Target lattice parameter a of GePb3S4 (P4/mmm): search over the pressure

The pressure is varied until the lattice parameter a of GePb3S4 (P4/mmm) lies within 0.003 Å of 4.110 Å. The lattice parameter a is obtained with PBE in GPAW 26.7.0. Only the settings 0, 1, 2 and 3 GPa are available for calculation.

The first run, at 0 GPa, gives 4.159 Å.

The search has so far given a value that is too high. We used the fact that pressure usually shortens the lattice parameters to choose the next setting. That setting is 2 GPa. The result is 4.112 Å.

The target is met within the tolerance. The search ends with this run.